**Finding a suitable maximum zone-centre phonon frequency without LO shift among crystals that contain aluminium**

I wanted to find out which of 12 crystals that contain aluminium had a maximum zone-centre phonon frequency without LO shift of 715 cm⁻¹, within 20 cm⁻¹. The candidates were calculated one at a time with SevenNet-l3i5 in SevenNet 0.13.0. The table below lists the volume per atom of each candidate, taken from earlier calculations.

```
candidate	volume per atom (Å³)
AlInCu2Te4 (I-4)	29.6
Ti3Al2Mo3C4 (P-3m1)	12.8
MgHfAl2O6 (Imm2)	9.7
TaAl2Cu (P4/mmm)	14.8
YAlGa2O6 (R3)	10.8
Al5Ru (I4/mcm)	16.8
AlCuRu2 (I-4m2)	13.6
Al6CoCu2Ag (P3m1)	15.4
LaScAl2O6 (Fm-3m)	10.4
Al3NiRhRu (P4mm)	13.2
ScAlInN3 (Imm2)	11.1
Ta3Nb3AlPt (R3)	17.6
```

Since earlier results for crystals that contain aluminium mostly paired a larger volume per atom with a lower maximum zone-centre phonon frequency without LO shift, this was used to decide which candidate to try.

First, Al3NiRhRu was calculated, giving a maximum zone-centre phonon frequency without LO shift of 362 cm⁻¹. This was too low, so a crystal with a smaller volume per atom was chosen next: MgHfAl2O6, whose volume per atom was 9.7 Å³. It gave 725 cm⁻¹. This was the crystal that was being looked for, so the search ended.